For W3MoO12 (P4), the task is to find the biaxial strain in the (001) plane at which the maximum zone-centre phonon frequency without LO shift equals 1043.85 cm⁻¹ to within 0.90 cm⁻¹. The runs below are PET-OMAD-S calculations done in UPET. Calculations are available at -3, -2, -1 and 0 % and at no other settings.

At 0 %, the first run gives a value of 1039.44 cm⁻¹. The first run used a setting at one end of the range, and its value came out too low. Only settings on one side remain, so the next run uses -1 %. It gives 1043.95 cm⁻¹. That is close enough to 1043.85 cm⁻¹, and no further runs are needed.